For GaInSb2 (R3m), the aim is a lattice parameter a of 4.437 Å, within 0.006 Å, and the quantity to be varied is the pressure. The calculations were carried out at the PBEsol level in VASP 6.6.1. Calculations are, however, available only at 0, 1, 2 and 4 GPa, so the answer must be drawn from these settings alone.

Starting at 0 GPa, one obtains 4.468 Å. 1 GPa is the setting taken next. The reasoning is straightforward: the value is at present too high, and pressure usually shortens the lattice parameters. At 1 GPa the calculation gives 4.436 Å. This agrees with the target of 4.437 Å to within the tolerance, and the search ends after two runs. By interpolation, the setting that gives precisely 4.437 Å is about 0.97 GPa.